The target is a lattice parameter c of 5.287 Å (within 0.007 Å) for Hf4Tl3 (P6/mmm). Calculations with PBEsol in GPAW 26.7.0 locate the required share of Tl replaced by Sn. Runs are available at 0, 33.3, 66.7 and 100 % and at no intermediate values.

We start at 0 % and obtain 5.422 Å. An initial calculation at the limit of the range gave a value above the target. Only settings in one direction are therefore left, and 33.3 % follows with 5.394 Å.

Further along, at 66.7 %, the result is 5.329 Å. Linear estimation from the last two points suggests about 88 %, so 100 % is run next, yielding 5.289 Å. Agreement with the target of 5.287 Å is within the tolerance, which concludes the search after four runs.